Target: an in-plane stress of -2.6 GPa ± 0.2 GPa for GaInSeS (P3m1). Setting varied: biaxial strain in the (0001) plane. Method: PBE+D3(BJ) in GPAW. Runs are available only at -2.4, -1.2, +1.2 and +2.4 %.

At +1.2 %, the starting point, the result is 1.1 GPa. The last result is too high. Given that more stretching needs more tensile stress, the search continues with -1.2 %. The result there is -1.2 GPa.

From the last two runs, a straight line places the target at roughly -2.7 %, so the nearest available setting, -2.4 %, is run next and gives -2.6 GPa. This meets the target of -2.6 GPa within the allowed deviation. No further runs are needed.